Here we're looking for the biaxial strain in the (001) plane that gives Si5Ge2C3 (I-4m2) a mean nearest-neighbour distance of 2.000 Å, within 0.001 Å. The calculations are done with PBEsol in VASP. We can only run it at -1.6, -0.8, 0, +0.8 and +1.6 %, so those are the settings to pick from.

At 0 %, the result is 2.014 Å. We know that stretching a crystal usually moves its atoms apart. With the current value too high, the sensible next step is -0.8 %, and that gives 2.007 Å. A straight line through the last two runs hits the target at about -1.60 %. The nearest setting we can use is -1.6 %, which gives 2.000 Å. This result meets the target within the tolerance, and with three runs made, we're finished.